GeO2 (rutile): finding the thickness of a film with (100) faces that gives a chosen ionisation energy

For GeO2 (rutile), the ionisation energy depends on the thickness of a film with (100) faces. Runs with LDA in VASP are used to find where it equals 8.776 eV, within 0.005 eV. Runs are possible at 4.4, 6.6, 8.8 and 11 Å and at no other setting.

At 4.4 Å, the calculation yields 8.882 eV. With the first run at the edge of the range and its value too high, one side of the range is closed. The next run is at 6.6 Å. Its value is 8.774 eV. With this result the target is met within the tolerance. In total the search took two runs.